Search over pressure for the minimum direct gap of BeO (wurtzite)

BeO (wurtzite), minimum direct gap. Want 7.94 eV, within 0.03 eV. Will scan pressure. PW91 calculations in FLEUR. Note on geometry. Relaxed earlier with PBEsol, a different method. We can compute at 0, 3, 6 and 12 GPa and at no other settings.

Started at 0 GPa. Result: 7.67 eV. The value from the first run was too low. That run was already at an end of the available settings. So the search moves to the one side left. Next is 3 GPa, with 7.81 eV. By a straight line through the last two points, the target lies at about 5.8 GPa. The run at 6 GPa, the closest setting available, gives 7.95 eV. This is within the tolerance of the target. The search ends.